Among 10 crystals of four elements, we looked for one with an effective electron mass of 0.36 mₑ, allowing 0.01 mₑ, and evaluated the candidates one by one with PBEsol+D3(BJ) in VASP.

From earlier calculations, the candidates have the following values of band gap.

```
candidate    structure  band gap (eV)
Mg3ZnSi2O8        R-3m           3.77
Al2In2SbAs3         Pm           0.48
SiGeSn2O8         Immm           1.49
MgCdHgTe3         P3m1           0.38
Mg3ZnGe2O8        R-3m           2.25
Mg3ZnSn2O8        R-3m           1.24
Al2In4As5P        P3m1           0.46
LaBi2ClO4       P4/mmm           1.11
MgIn4CdO8        F-43m           1.46
Cd4TeSe2S        P-42m           0.49
```

Earlier results for crystals of four elements show that those with a larger band gap mostly have a larger effective electron mass, which guides the choice among these candidates.

Starting with SiGeSn2O8, we obtain 0.23 mₑ. Since the result is too low, we chose Mg3ZnGe2O8, whose band gap is larger at 2.25 eV, and obtained 0.29 mₑ. The result is under the target, so the next choice was Mg3ZnSi2O8, with its larger band gap of 3.77 eV. It gives 0.36 mₑ. This lies within the tolerance around the target of 0.36 mₑ, so this crystal is the one sought, found after three runs.